**Finding the biaxial strain in the (0001) plane that gives CrFeO3 (R-3) a target minimum optical phonon frequency**

We want the biaxial strain in the (0001) plane at which CrFeO3 (R-3) has a minimum optical phonon frequency of 219 cm⁻¹, to within 1 cm⁻¹. The runs use rigid-ion Morse in LAMMPS. The available settings are -2, -1, 0, +1 and +2 %. There are no runs at any other setting.

Starting point: +2 %, which gives 216 cm⁻¹.

Too low at an extreme setting means the search can only move one way. The next run uses 0 % and returns 222 cm⁻¹.

A linear estimate from the last two runs gives about +1.0 %. The closest available setting is +1 %, and it gives 219 cm⁻¹.

That meets the target of 219 cm⁻¹ within the tolerance, which ends the search.